## Finding a target elastic constant C11 among crystals of three elements

Using SevenNet-0 in SevenNet 0.13.0, we calculate the elastic constant C11 of candidates from a set of 12 crystals of three elements, one at a time, until one lies within 10.00 GPa of 157.16 GPa. For each candidate, the volume per atom is known from previous calculations:

| candidate | structure | volume per atom (Å³) |
|---|---|---|
| ScGa3N4 | Pm-3m | 10.3 |
| Hf6AlC7 | R-3m | 12.2 |
| HfNi2Sb | Heusler | 15.4 |
| CrPdSb2 | P-3m1 | 21.0 |
| MgPd2Sn2 | P4/nmm | 21.3 |
| MgCdPt4 | P-6 | 16.5 |
| Ca3MgO4 | P4/mmm | 13.2 |
| In2AsP | P3m1 | 27.8 |
| TiNbN2 | P-6m2 | 10.5 |
| AlIn2As3 | P3m1 | 27.5 |
| ZrMnO3 | R3c | 12.7 |
| InCo4P | P-6m2 | 12.1 |

Earlier results for crystals of three elements show that those with a larger volume per atom mostly have a lower elastic constant C11. We use this to guide the choice. First we calculate InCo4P and get 169.29 GPa. That is too high, so we move to a crystal with a larger volume per atom: ZrMnO3, at 12.7 Å³. It gives 232.14 GPa. The result for ZrMnO3 breaks the rule of thumb, a reminder that the volume per atom is not the only factor. The search continues. Since the result is too high, the next candidate should have a larger volume per atom. We take HfNi2Sb (15.4 Å³) and get 152.06 GPa. That matches the target within the tolerance, and the search ends with this crystal.